## Finding the pressure that gives Co4Si3Ge (R3) the wanted lattice parameter a

Our goal here: a lattice parameter a of 6.2530 Å for Co4Si3Ge (R3), within 0.0050 Å, by choosing the right pressure. All runs are done with r2SCAN in GPAW. Calculations are limited to this set: 0, 3, 6 and 12 GPa.

The first run, at 12 GPa, gives 6.1730 Å.

It helps to remember that pressure usually shortens the lattice parameters. Our value is too low, so 3 GPa is the next setting on the right side, and it gives 6.2426 Å.

The last step went the right way but not far enough, so we go further, to 0 GPa. That gives 6.2688 Å.

The target of 6.2530 Å lies between the results for the neighbouring settings 0 GPa and 3 GPa, but neither result is within the tolerance. The closer of the two is 3 GPa, with 6.2426 Å. A straight line between the two results reaches 6.2530 Å at about 1.8 GPa.

All runs from this page are collected below, in the order in which they were done.

```
pressure (GPa),a (Å)
12,6.1730
3,6.2426
0,6.2688
```